ZnCl2 (single layer): finding the biaxial strain in its plane that gives a chosen electron affinity

Which biaxial strain in its plane gives ZnCl2 (single layer) an electron affinity of 2.885 eV, within 0.010 eV? To find out, we ran PBEsol+U calculations in VASP at several settings. The available settings for this search are -0.75, 0, +0.75 and +1.5 %, so the answer has to be taken from these alone.

The initial setting is 0 %, and it gives 2.822 eV. The first value is too low. A run at +0.75 % is needed to establish the direction, and it gives 2.883 eV. This is within the tolerance, and the search ends with two runs in total.